The search covers 11 crystals that contain indium and seeks a Fermi velocity of 7.40 ×10⁵ m/s, within 0.40 ×10⁵ m/s. The Fermi velocity of each candidate is calculated separately with optB88-vdW in CP2K. The following table reports the mean nearest-neighbour distance of each candidate from earlier calculations.

```
candidate   structure  mean nearest-neighbour distance (Å)
InRh        CsCl type                                 2.82
YIn         CsCl type                                 3.26
YIn3       Cu3Au type                                 3.29
InAu        CsCl type                                 3.05
InCuBrCl         Amm2                                 2.49
InAgNF           P3m1                                 2.21
In2PN           P-6m2                                 2.32
InSnPBr           R3m                                 2.89
LiIn        CsCl type                                 2.96
LiIn            Fd-3m                                 3.00
InNi        CsCl type                                 2.74
```

Among crystals that contain indium, a larger mean nearest-neighbour distance mostly goes with a higher Fermi velocity, according to earlier results. The search makes use of this.

The calculation for In2PN, taken first, yields 2.18 ×10⁵ m/s.

Because the result is too low, InSnPBr is calculated next. Its mean nearest-neighbour distance of 2.89 Å is larger, and it yields 4.67 ×10⁵ m/s.

Too low a value calls for a larger mean nearest-neighbour distance, so YIn (3.26 Å) follows. It gives 4.25 ×10⁵ m/s.

The result for YIn moved away from the target, against the rule of thumb, so the mean nearest-neighbour distance does not account for everything. The search continues. Because the result is too low, YIn3 is calculated next. Its mean nearest-neighbour distance of 3.29 Å is larger, and it yields 7.50 ×10⁵ m/s.

This crystal matches the target 7.40 ×10⁵ m/s, so the search stops here after four runs.